For ZrO2 (fluorite), the pressure is adjusted until the calculated lattice parameter a lies within 0.003 Å of 5.050 Å. All runs use PBEsol in SIESTA. Only the settings 0, 2.5, 5, 7.5 and 10 GPa can be computed.

Run 1: at 7.5 GPa, result 5.034 Å.

The setting 5 GPa is chosen next, since the value so far is too low and pressure usually shortens the lattice parameters. The calculation at 5 GPa gives 5.049 Å.

The result lies within the tolerance, so the search ends here.